For ThGa2 (P6/mmm), we look for the biaxial strain in the (0001) plane at which the Fermi velocity comes to 4.87 ×10⁵ m/s, allowing 0.03 ×10⁵ m/s either way. We use LDA in VASP 6.6.1 for each calculation. For this question, the runs are limited to -1.5, -0.75, 0 and +0.75 %. Other settings cannot be computed here.

We start at 0 % and get 4.68 ×10⁵ m/s.

Too low. To see which way the value moves, we need a second run, this time at -0.75 %. It gives 4.89 ×10⁵ m/s.

We have hit the target of 4.87 ×10⁵ m/s closely enough, so no more runs are needed. In total the search took two runs.

Interpolating between the runs, the value would be exactly 4.87 ×10⁵ m/s at about -0.679 %.